Suppose we want the band gap of MgZn3O4 (Amm2) to be 1.160 eV, within 0.005 eV. At which strain along [100] under uniaxial stress does this happen? We find out through calculations with PBEsol, run in VASP. Only -2, -1, 0, +1 and +2 % are available as settings for the runs, and any answer must be chosen from among them.

To get started, we calculate at +1 % and obtain 1.250 eV. The value is above the target. Since one run does not show the direction, we try 0 % next and get 1.220 eV.

A linear estimate from the last two runs points to roughly -2.0 %. The nearest setting we can use is -2 %, which gives 1.162 eV. This is close enough to 1.160 eV to count as a match, so no further runs are needed. In total we made three runs.